## Share of Ce replaced by Hf and the mean nearest-neighbour distance of CeO2 (fluorite)

The runs below seek the share of Ce replaced by Hf at which CeO2 (fluorite) has a mean nearest-neighbour distance of 2.34 Å, within 0.01 Å. All of them were carried out with PBEsol in VASP 6.6.1. The settings available for runs are 0, 25, 50, 75 and 100 %, and each run uses exactly one of them.

The search begins at 25 %, where the result is 2.25 Å. Being too low, this first value calls for a second run to find the direction. At 0 % the result is 2.34 Å. The target is reached at 0 %, with 2.34 Å. This took two runs in all.